We determine the biaxial strain in the (110) plane at which HfNbPb2O6 (P4/mmm) has a volume per atom of 13.323 Å³. The tolerance is 0.030 Å³. Calculations use PBEsol as implemented in VASP 6.6.1. Calculations are available only at -1.2, 0, +1.2 and +2.4 %.

We begin with 0 %, which gives 13.525 Å³.

The current result is too high. It is known that stretching a crystal usually gives it more volume. This points to -1.2 %, which yields 13.312 Å³. The target, 13.323 Å³, is thus met within the tolerance. In total the search took two runs.